## Finding the strain along [100] under uniaxial stress that gives TaAlS4 (Cmmm) the wanted density

The question is simple to state: what strain along [100] under uniaxial stress gives TaAlS4 (Cmmm) a density of 4.78 g/cm³, to within 0.01 g/cm³? Calculations with PBEsol in SIESTA provide the answer. For this question, I am limited to -2, -1, 0, +1 and +2 %.

I start with a run at +2 % and obtain 4.74 g/cm³. My result is too low at this point. Since stretching a crystal usually lowers its density, the next setting should be 0 %. It gives 4.81 g/cm³. The linear estimate from the last two runs puts the target at about +0.9 %. The nearest setting I can use is +1 %, and there I get 4.78 g/cm³. This result lies within the tolerance of the target value, so no further run is needed.

To close, I list the runs described above in the table below, kept in the order in which I ran them.

| strain (%) | density (g/cm³) |
|---|---|
| 2 | 4.74 |
| 0 | 4.81 |
| 1 | 4.78 |